The aim here is to find the share of N replaced by O at which the lattice parameter c of AlB2PN2 (Cm) reaches 4.858 Å within 0.005 Å, using r2SCAN+rVV10 calculations in the unnamed plane-wave code. Runs are available at 0, 5, 8.33 and 12.5 % and at no other settings, which means the setting in question can only be one of these.

At 0 %, the first value obtained is 4.905 Å. The first run sat at one end of the available settings, and its value came out too high. That left settings on one side only, so the search moved to 8.33 %, which gave 4.825 Å. A linear estimate from the last two results places the target near 4.9 %. The closest setting available is 5 %, where the value is 4.857 Å. Since the value is within the tolerance, the search ends at this run, having used three runs in total.